# Locating a desired volume per atom among crystals of space group P4/nmm

We screened 10 crystals of space group P4/nmm for a volume per atom of 19.1 Å³, within 0.4 Å³, by calculating one candidate at a time with PBE in VASP.

Each candidate is listed below together with its known mean atomic mass.

| candidate | mean atomic mass (u) |
|---|---|
| Ti4RuC | 50.8 |
| Zn2S | 54.3 |
| Ag2Pb | 141.0 |
| MnSiO | 33.0 |
| CO2 | 14.7 |
| Cd4Se | 105.7 |
| ZrTaN | 95.4 |
| MgCd2Se | 82.0 |
| BaSnF4 | 55.3 |
| CdH2 | 38.1 |

Earlier results for crystals of space group P4/nmm showed that those with a higher mean atomic mass mostly had a larger volume per atom. This trend guided the choice of candidates.

The search started with CdH2 and obtained 12.1 Å³.

Since the value fell short of the target, the next candidate was chosen with a higher mean atomic mass. The calculation for MgCd2Se (82.0 u) yielded 23.3 Å³.

A linear estimate from the last two results indicated a mean atomic mass of about 65.5 u. The nearest remaining candidate, BaSnF4 (55.3 u), yielded 18.8 Å³.

This crystal was therefore identified as the one sought, and the search ended after three runs.